For Fe2SiSn (P-6m2), the pressure giving a maximum atomic spin moment of 1.946 μB, within 0.008 μB, is located through r2SCAN calculations in the unnamed plane-wave code. Structural relaxation was done separately, with PBEsol, before these runs. Only the following settings are available for runs: 0, 3, 6 and 9 GPa.

At 0 GPa, the result is 2.056 μB.

The first run already used a setting at the end of the range, and its value came out too high. That leaves only the settings on one side of it, so the next run uses 3 GPa. It gives 1.997 μB.

A straight-line estimate gives about 5.6 GPa. The nearest setting, 6 GPa, yields 1.944 μB.

That meets the target within the tolerance. The search stops here after three runs.